The question is which of 13 films that contain lithium has a work function of 2.93 eV, within 0.07 eV. The work function is calculated one candidate at a time with PBEsol in Quantum ESPRESSO 7.5. Earlier calculations provide one mean nearest-neighbour distance per candidate. The table lists these values.

| candidate | crystal structure | film | mean nearest-neighbour distance (Å) |
|---|---|---|---|
| Li2CrF6(100) | P4_2/mnm | 6.9 Å | 1.79 |
| LiZr(100) | P4/nmm | 7.5 Å | 2.94 |
| Li2Pt(11-20) | P6/mmm | 10.4 Å | 2.46 |
| Li2InPd(110) | F-43m | 8.9 Å | 2.66 |
| Li3In2(10-11) | R-3m | 11.7 Å | 2.85 |
| Li2MgTl(110) | Heusler | 9.4 Å | 2.94 |
| CaLi2(100) | I4/mmm | 5.7 Å | 3.21 |
| Li2Sn5(100) | P4/mbm | 15.2 Å | 2.97 |
| Li2CdAg4Pb(110) | – | 9 Å, Pb at the surface | 2.76 |
| LiAu(0001) | – | 10 Å, Au at the surface | 2.58 |
| LiAu3(111) | Cu3Au type | 4.6 Å | 2.79 |
| Li5In4(11-20) | P-3m1 | 4.7 Å | 2.84 |
| Li2FeCoO4(010) | C2/m | 4.2 Å | 1.87 |

Earlier results for films that contain lithium show that those with a larger mean nearest-neighbour distance mostly have a smaller work function. This trend guides the choice of candidates.

First, Li5In4(11-20) is calculated. The result is 3.27 eV.

The target is lower than this result. A candidate with a larger mean nearest-neighbour distance is therefore chosen. LiZr(100), at 2.94 Å, gives 3.11 eV.

The target is estimated at a mean nearest-neighbour distance of about 3.05 Å by a straight line through the last two points, and Li2Sn5(100), with 2.97 Å, is the closest remaining choice. It gives 3.79 eV.

The result for Li2Sn5(100) runs against the rule. Clearly mean nearest-neighbour distance is not the only factor. To bring the value down, we pick CaLi2(100), whose mean nearest-neighbour distance of 3.21 Å is larger. This yields 2.94 eV.

This crystal fulfils the target of 2.93 eV. The search is complete.